Calculations with PBEsol in the unnamed code determine the pressure at which the maximum atomic spin moment of NaMnPO4 (Pnma) comes to 3.97 μB, within 0.01 μB. The available settings are limited to 0, 3, 6, 9 and 12 GPa.

The search starts at 0 GPa, which gives 4.06 μB.

With the extreme setting, the first result was too high. The search therefore continued on the one remaining side with 3 GPa, which gave 4.04 μB.

A straight line through the last two runs reaches the target at about 13.5 GPa. The nearest available setting, 12 GPa, gives 3.97 μB.

This lies within the tolerance of the target, so the search ends.

All runs are listed below in the order in which they were carried out.

<table>
<tr><th>pressure (GPa)</th><th>max. spin moment of an atom (μB)</th></tr>
<tr><td>0</td><td>4.06</td></tr>
<tr><td>3</td><td>4.04</td></tr>
<tr><td>12</td><td>3.97</td></tr>
</table>